Here we ask which of 13 crystals of space group Pm comes within 1.0 GPa of a shear modulus of 52.2 GPa. Calculations with SevenNet-0 in SevenNet are run for one candidate after another. The table below gives the mean nearest-neighbour distance for each candidate, taken from earlier calculations.

```json
[
  {"candidate": "CoNi2PdSi2Ge2", "mean nearest-neighbour distance (Å)": 2.34},
  {"candidate": "HfTiNb2O8", "mean nearest-neighbour distance (Å)": 2.02},
  {"candidate": "Lu2SiGeO7", "mean nearest-neighbour distance (Å)": 1.77},
  {"candidate": "Cu3Ag9Sn4", "mean nearest-neighbour distance (Å)": 2.84},
  {"candidate": "Ni8Si7Ge", "mean nearest-neighbour distance (Å)": 2.30},
  {"candidate": "VNiSiGe", "mean nearest-neighbour distance (Å)": 2.39},
  {"candidate": "Ti2PdRuGe4", "mean nearest-neighbour distance (Å)": 2.58},
  {"candidate": "Pd3IrSi3Ge", "mean nearest-neighbour distance (Å)": 2.46},
  {"candidate": "Zr3WSi2Ge2", "mean nearest-neighbour distance (Å)": 2.62},
  {"candidate": "WSnO5", "mean nearest-neighbour distance (Å)": 1.93},
  {"candidate": "GeSn5N8", "mean nearest-neighbour distance (Å)": 2.00},
  {"candidate": "Ta3AgW4", "mean nearest-neighbour distance (Å)": 2.74},
  {"candidate": "Mn3Co4WP4", "mean nearest-neighbour distance (Å)": 2.25}
]
```

For crystals of space group Pm, earlier results point to an opposite trend: a larger mean nearest-neighbour distance mostly means a lower shear modulus. That trend guides our choice.

We begin with Pd3IrSi3Ge, which gives 24.0 GPa.

That is too low, so next we take a crystal with a smaller mean nearest-neighbour distance: Lu2SiGeO7, whose mean nearest-neighbour distance is 1.77 Å. It gives 57.5 GPa.

A straight line through the last two results puts the target at a mean nearest-neighbour distance of about 1.88 Å. Of the candidates left, WSnO5 comes nearest (1.93 Å), and it gives 52.5 GPa.

With that, this crystal meets the target of 52.2 GPa, and no further candidates need checking.